We have 12 crystals of space group Cmmm and want the one whose formation energy is -1.1671 eV/atom, within 0.0900 eV/atom. Each candidate gets its own PBE calculation in CP2K, one after another.

From earlier calculations we already know the mean nearest-neighbour distance of each candidate, which is listed here:

| candidate | mean nearest-neighbour distance (Å) |
|---|---|
| W2SeS6O3 | 2.12 |
| TiGe3O8 | 1.92 |
| HfNb2Pb3O9 | 2.21 |
| Zn4SeS3 | 2.57 |
| Zr2InFeCo | 2.59 |
| BiSbO4 | 2.11 |
| YAl3N4 | 2.10 |
| NbAg | 2.74 |
| ZrNbMo2N4 | 2.20 |
| NbRuO4 | 2.02 |
| TiTa | 2.84 |
| TiSi3O8 | 1.80 |

Among earlier results for crystals of space group Cmmm, those with a larger mean nearest-neighbour distance mostly have a higher formation energy, so that is what guides the choice here. First up is TiSi3O8, which gives -2.6060 eV/atom. The value is too low. The next choice is therefore ZrNbMo2N4, which has a larger mean nearest-neighbour distance of 2.20 Å, and its result is -0.7612 eV/atom. Drawing a straight line through the last two points, the target should sit near a mean nearest-neighbour distance of 2.11 Å. The closest remaining candidate is BiSbO4, at 2.11 Å, which gives -0.9598 eV/atom. A straight line through the last two results puts the target at a mean nearest-neighbour distance of about 2.02 Å. Among the candidates left, NbRuO4 comes nearest with 2.02 Å, and it gives -1.7883 eV/atom. The linear estimate from the last two results is a mean nearest-neighbour distance of about 2.09 Å. Of those left, YAl3N4 is nearest, with 2.10 Å, and it comes out at -1.1297 eV/atom. With that result, close to -1.1671 eV/atom, this crystal is the one the search was looking for.